At what biaxial strain in the (0001) plane does the volume per atom of Al2SbP (P3m1) come to 23.6 Å³, give or take 0.1 Å³? This search answers the question with PET-OMat-S calculations run in UPET. Runs are available at -4.5, -3, -1.5 and 0 % and at no other settings.

Starting at -1.5 %, we get a result of 24.7 Å³. The value obtained so far is too high. Since stretching a crystal usually gives it more volume, the next run uses -3 %, which gives 24.2 Å³. Drawing a straight line through the last two points puts the target near -4.8 %. We run the closest available setting, -4.5 %, and obtain 23.6 Å³. This is within the tolerance, so the search is complete.